Which share of Ni replaced by Ir gives the target density in NiSi2 (fluorite)

Runs in VASP with optPBE-vdW are used to find the share of Ni replaced by Ir at which the density of NiSi2 (fluorite) comes to 6.733 g/cm³, to within 0.200 g/cm³. Calculations are limited to 0, 25, 50, 75 and 100 %.

Starting at 0 %, the value comes out at 4.633 g/cm³. 25 % comes next and gives 5.802 g/cm³. The opening run, made at the end of the range, came out too low, which left only one direction to search. A straight line through the two latest points meets the target at roughly 45 %. Next is 50 %, the nearest available, giving 6.824 g/cm³. That meets the target of 6.733 g/cm³ within the tolerance, so no further runs are needed.